Setting the density of TaMoN2 (P3m1) by variation of strain along [0001] under uniaxial stress

Calculations with PBEsol, performed in VASP 6.6.1, were used to establish at which strain along [0001] under uniaxial stress the density of TaMoN2 (P3m1) came to 12.31 g/cm³ within a tolerance of 0.01 g/cm³. Only the settings -1, -0.5, 0, +0.5 and +1 % were accessible to the calculations.

The first run, at -0.5 %, gave 12.40 g/cm³. The current value was too high, and because stretching a crystal usually lowers its density, the search turned to the side this implied. At +0.5 % the result was 12.34 g/cm³. A linear estimate from the last two runs placed the target near +1.00 %. The run was made at the closest available setting, +1 %, and gave 12.31 g/cm³. This value satisfied the tolerance set for the target, and the search finished after three runs in total.

The runs described above are listed below in the order in which they were made.

```
strain (%)  density (g/cm³)
-0.5                  12.40
0.5                   12.34
1                     12.31
```